# Biaxial strain in the (001) plane as a control on the band gap of ZnTl2GeSe4 (I-42m)

At which biaxial strain in the (001) plane does the band gap of ZnTl2GeSe4 (I-42m) come to 1.176 eV, within 0.020 eV? Calculations with GLLB-SC in GPAW 26.7.0 are used to answer this. Structures used here come from an earlier relaxation with PBEsol. The available settings were limited to -2, -1, 0, +1 and +2 %.

The search begins at +2 %, with a result of 1.240 eV. A value above the target came from the very first run, which used an extreme setting. Only the settings on the opposite side are left, and 0 % is tried next, giving 1.083 eV. A straight line through the last two runs reaches the target at about +1.2 %. The nearest available setting is +1 %, which gives 1.165 eV. With this value inside the tolerance, the search stops after three runs.